### Adjustment of strain along [1-100] under uniaxial stress to reach the required uniaxial stress of BiSb3Te6 (R3m)

Calculations with SevenNet-l3i5+D3(BJ) in SevenNet were run to find the strain along [1-100] under uniaxial stress that brought the uniaxial stress of BiSb3Te6 (R3m) to −0.311 GPa within 0.030 GPa. The available runs covered -1, -0.5, +0.5 and +1 %, and nothing in between or beyond.

The first run, at −0.5 %, gave −0.159 GPa. The last result was too high. The next setting, −1 %, was chosen on the side indicated by the fact that more stretching needs more tensile stress. It gave −0.324 GPa. With −0.324 GPa at −1 %, the target was reached. The search was closed after two runs. Interpolation between the runs placed the exact value of −0.311 GPa at about −0.961 %.